Search over strain along [001] under uniaxial stress for Si3SnC4 (Amm2). Target volume per atom: 11.82 Å³ ± 0.01 Å³. Method GFN1-xTB, program tblite. Runs are possible only at 0, +1.5, +3 and +4.5 %.

Run 1: 0 %, result 11.68 Å³.

Current result: too low. Because stretching a crystal usually gives it more volume, +3 % is the setting to try next. The run gives 11.82 Å³.

Close enough to the target of 11.82 Å³. Search finished.